The question is which of 9 crystals that contain gallium reaches a formation energy of -0.468 eV/atom, with a tolerance of 0.040 eV/atom. Candidates are calculated individually with r2SCAN in VASP.

The table lists the volume per atom of each candidate, taken from earlier calculations.

```
candidate          volume per atom (Å³)
Ti2GaB (P6_3/mmc)                  14.7
ScAl2GaO6 (Pmma)                    9.3
Ga2Pt6Ge (P-6)                     15.4
Ga3In2As4N (R3m)                   22.3
GaAs (NiAs type)                   19.1
Y3Sc2Ga3N8 (Cm)                    12.8
AlGaOs4O8 (F-43m)                  11.0
ZnGa3N4 (P-43m)                    11.5
Sc2GaIn2N5 (R3m)                   11.5
```

The choice is guided by earlier results for crystals that contain gallium: a higher formation energy is mostly found where the volume per atom is larger. For the first candidate, Y3Sc2Ga3N8, the formation energy comes out as -1.347 eV/atom. Below target. Next is Ga2Pt6Ge, chosen for its larger volume per atom (15.4 Å³), with the result -0.448 eV/atom. The value falls inside the tolerance. This is the crystal the search was for.